## Tuning the mean nearest-neighbour distance of VO2 (rutile) by biaxial strain in the (100) plane

The aim was to find the biaxial strain in the (100) plane at which VO2 (rutile) attained a mean nearest-neighbour distance of 1.914 Å within 0.001 Å. Calculations were performed with PBEsol in VASP. Only the settings -1.6, -0.8, 0, +0.8 and +1.6 % were available for the calculations.

The starting point was -1.6 %, with a result of 1.898 Å. The value obtained so far was too low. Since stretching a crystal usually moves its atoms apart, the search moved to -0.8 %, which gave 1.902 Å. A linear estimate based on the last two runs gave about +1.60 %, and the next calculation was made at the nearest setting, +1.6 %. It gave 1.917 Å. Drawing a straight line through the last two points gave an estimate of about +1.12 %. The nearest available setting was +0.8 %, which gave 1.912 Å. No available setting met the target. The target of 1.914 Å lay between the results for +0.8 % and +1.6 %, which are neighbouring settings, but neither result fell within the tolerance. The closest was +0.8 %, with 1.912 Å. Linear interpolation between the two results placed the target at about +1.12 %.

The runs described above were made in the order shown below.

```
strain (%)  mean nearest-neighbour distance (Å)
-1.6                                      1.898
-0.8                                      1.902
1.6                                       1.917
0.8                                       1.912
```